Which of 12 crystals of space group P-6m2 that contain nitrogen has an elastic constant C12 of 96.84 GPa, to within 3.00 GPa? I answer it with PET-OMAD-S in UPET, one candidate after another. Here is the mean nearest-neighbour distance for each candidate, as known from earlier calculations.

| candidate | mean nearest-neighbour distance (Å) |
|---|---|
| ZrTaN2 | 2.21 |
| ZrNb2MoN4 | 2.17 |
| Sc2CuSiN4 | 1.94 |
| Ta2VN3 | 2.15 |
| Ti4ZnSnN2 | 2.27 |
| NbVN2 | 2.11 |
| Sc2CuSnN4 | 2.06 |
| ZrTaNb2N4 | 2.19 |
| Sc2CuGeN4 | 2.01 |
| HfVN2 | 2.12 |
| HfNb3N4 | 2.20 |
| W3Mo5N8 | 2.15 |

For crystals of space group P-6m2 that contain nitrogen, earlier results show the elastic constant C12 mostly falling as the mean nearest-neighbour distance rises. I use this to pick the next candidate.

W3Mo5N8 goes first, at 236.51 GPa. Too high, so I move to a larger mean nearest-neighbour distance. Ti4ZnSnN2 has 2.27 Å and comes out at 97.05 GPa. This meets the target 96.84 GPa within the tolerance, and the search ends with this crystal.